The goal is a band gap of 1.0 eV, within 0.1 eV. There are 8 crystals that contain aluminium to choose from, and each is calculated with PBEsol+D3 in GPAW only when needed. Before these calculations, the structures had been relaxed with another method, PBEsol. Each candidate's mean atomic mass is given below. It does not need to be calculated:

```
candidate    structure  mean atomic mass (u)
Al2Ga6SbAs7       P3m1                 69.91
AlGa7P8          P-4m2                 47.68
AlInO3        P6_3/mmc                 37.96
Al3BiAs2          Imm2                 73.30
AlCu6Pb           Pmm2                 76.93
AlGaAsP         Pmc2_1                 50.65
AlGa5P5N            Cm                 45.37
AlIn2Sb2N        I-4m2                 85.69
```

Among crystals that contain aluminium, earlier results show that a higher mean atomic mass mostly goes with a smaller band gap. We use this to choose the next candidate.

1. The first candidate is AlGa7P8, with a band gap of 1.4 eV.
2. Too high. A higher mean atomic mass is needed, so AlGaAsP (50.65 u) is next, giving 1.0 eV.

The result for AlGaAsP is 1.0 eV, which meets the target. That makes two runs in all.